ZnPbI4 (P3m1): effective electron mass against biaxial strain in the (0001) plane

Which biaxial strain in the (0001) plane brings the effective electron mass of ZnPbI4 (P3m1) to 0.444 mₑ? We accept results within 0.005 mₑ. Each run is done with VASP at the PBE+D3(BJ) level. Runs are only possible at -2.4, -1.2, 0, +1.2 and +2.4 %.

The first run, at +2.4 %, gives 0.515 mₑ. Run one sat at the edge of the available settings. The value it gave was too high. So the search can only move one way from here. Next up is +1.2 %, which gives 0.486 mₑ. From a linear estimate, the target lies at about -0.5 %. We pick 0 %, the nearest available setting, and get 0.467 mₑ. A linear estimate from the last two points puts the target near -1.5 %. We run -1.2 %, the closest setting. It gives 0.446 mₑ. This matches 0.444 mₑ within the tolerance. No further runs are needed.